# Screening crystals that contain indium for a chosen band gap

The task: among 10 crystals that contain indium, find one with a band gap of 0.76 eV, give or take 0.05 eV. Each candidate is calculated separately with PBEsol, using VASP 6.6.1.

For every candidate the mean atomic mass is already known. Here it is:

```
candidate           mean atomic mass (u)
AlIn4P4N (R3m)                        62
CrInO3 (Pnma)                         43
GaIn3Sb2As2 (Fmm2)                   101
ScInCu2O4 (P-3m1)                     44
In2W2PC (Amm2)                       107
Sc2AlIn2N5 (C2/m)                     42
Ce3In (Cu3Au type)                   134
Al3InAsP3 (Amm2)                      45
Y2Al5InN8 (R-3m)                      34
ScAl2In3N6 (P31m)                     44
```

Earlier results for crystals that contain indium show that those with a higher mean atomic mass mostly have a smaller band gap. We use this to guide the choice.

1. We start with CrInO3, which gives 0.23 eV.
2. Since the result is too low, Y2Al5InN8 comes next. Its mean atomic mass of 34 u is lower. The calculation gives 0.77 eV.

This crystal fits the target, and the search is done.